This search determines the strain along [110] under uniaxial stress that gives W3MoO12 (I4mm) a volume per atom of 13.897 Å³ within 0.004 Å³. Each run is a PET-OMAD-S calculation in UPET. The available settings are limited to -2.4, -1.6, -0.8 and 0 %.

The initial run is at 0 %. It gives 13.923 Å³. The last result is too high. Given that stretching a crystal usually gives it more volume, the search moves to −1.6 %. This setting yields 13.870 Å³.

A linear estimate based on the last two runs gives roughly −0.78 %. The next run uses −0.8 %, nearest to that, and yields 13.896 Å³. With this result the target of 13.897 Å³ is met within the tolerance, after three runs in total.

The table below lists all runs described above in the order they were performed.

```
strain (%)  volume per atom (Å³)
0                         13.923
−1.6                      13.870
−0.8                      13.896
```